**Determination of the pressure required for a given volume per atom of ZrO2 (fluorite)**

The question is at which pressure the volume per atom of ZrO2 (fluorite) reaches 10.505 Å³, within 0.020 Å³. It is answered by calculations with PBEsol in GPAW 26.7.0. At settings other than 0, 3, 6, 9 and 12 GPa, no runs could be done.

A first run is made at 3 GPa. It gives 10.632 Å³. The current result is too high, and pressure lowers the volume per atom. This fixes the side on which the next setting is chosen. At 6 GPa the calculation gives 10.516 Å³. Since this value satisfies the tolerance, the search terminates after two runs.